The task here is to find the biaxial strain in the (001) plane at which the in-plane stress of InCu6Sn (P4/mmm) comes to 0.96 GPa, within 0.20 GPa. We answer it by calculation with PBE+D3(BJ) in CP2K 2026.2. For this question the available settings are -1, -0.5, +0.5 and +1 %, and the answer must be drawn from among them.

We begin at -1 % and obtain -1.70 GPa. It helps here to recall that more stretching needs more tensile stress. The value obtained so far is too low, so the next run uses +0.5 %, on the side this indicates, and yields 0.87 GPa. The run at +0.5 %, giving 0.87 GPa, meets the target of 0.96 GPa. In all, two runs were needed.